# A target density among crystals of space group P4mm

We have 11 crystals of space group P4mm and want the one whose density is 12.2 g/cm³, within 0.2 g/cm³. Each candidate gets its own PBE calculation in the unnamed code, one after another.

Here is the mean atomic mass for each candidate, known before we start:

| candidate | mean atomic mass (u) |
|---|---|
| Pt2B2Cl | 89.45 |
| ZrSi3N3 | 31.07 |
| ScPt3S | 132.45 |
| ScGa5S | 60.80 |
| Si3O2 | 23.25 |
| LuSc2N3 | 51.15 |
| NbIn2P3 | 69.24 |
| RuBrF2 | 54.74 |
| Ca2Ta3O | 106.50 |
| C | 12.01 |
| BiS | 120.52 |

What guides the choice is a trend in earlier results for crystals of space group P4mm: where the mean atomic mass is higher, the density is mostly higher too.

Our first pick is Ca2Ta3O. It comes out at 7.6 g/cm³. Since that is too low, ScPt3S, with a higher mean atomic mass of 132.45 u, is next. Result: 12.1 g/cm³. So the search stops here, since this crystal is the one we were after, found after two runs.